Zn2CdTe2Se (Cm): setting the band gap by biaxial strain in the (010) plane

We look for the biaxial strain in the (010) plane that brings the band gap of Zn2CdTe2Se (Cm) to 0.74 eV (tolerance 0.01 eV), calculating with vdW-DF2 in SIESTA. Structure relaxation was done earlier, with r2SCAN. Runs are restricted to -2.4, -1.2, 0, +1.2 and +2.4 %, and no other settings can be requested.

Starting at 0 %, the result is 0.59 eV. Too low, but one run alone gives no direction. A second run at −2.4 % gives 0.77 eV. The runs at −2.4 % and 0 % lie on either side of the target. A run at −1.2 % in between gives 0.74 eV. This is within the tolerance, so the search ends.